Screening crystals of three elements for a target minimum direct gap

The goal is a minimum direct gap of 2.752 eV, within 0.200 eV. We test 12 crystals of three elements one by one, using r2SCAN in VASP 6.6.1. Earlier calculations give the formation energy of each candidate:

| candidate | formation energy (eV/atom) |
|---|---|
| BaTiS3 (P3m1) | -1.566 |
| MgSiO3 (P2_1/c) | -3.114 |
| CaCO3 (R-3c) | -2.460 |
| HfGeO4 (Amm2) | -2.655 |
| K2PdF6 (Fm-3m) | -2.336 |
| AlAuS2 (P-3m1) | -0.490 |
| ScAuO2 (R-3m) | -2.460 |
| LiAuCl2 (R-3m) | -0.935 |
| CdSnSe2 (P-4m2) | -0.393 |
| Al4AsP3 (I-42m) | -0.716 |
| CsGeI3 (Pnma) | -1.058 |
| MgCd3O4 (P-4m2) | -1.590 |

Earlier results for crystals of three elements show that a higher formation energy mostly goes with a smaller minimum direct gap. This guides the choice. The first candidate is LiAuCl2. Its minimum direct gap comes out at 1.935 eV. Since the value is too low, we try BaTiS3. Its formation energy of -1.566 eV/atom is lower. The result is 1.045 eV. BaTiS3 breaks the rule of thumb. Its result lies further from the target. Other factors besides formation energy matter. The search continues. Since the value is too low, we try CaCO3. Its formation energy of -2.460 eV/atom is lower. The result is 5.830 eV. A straight line through the last two results puts the target at a formation energy of about -1.885 eV/atom. Of the remaining candidates, MgCd3O4 comes nearest, at -1.590 eV/atom. It gives 0.605 eV. Since this is too low, a crystal with a lower formation energy is taken next: K2PdF6, with a formation energy of -2.336 eV/atom, which gives 2.629 eV. The tolerance is met. The search is complete after five runs.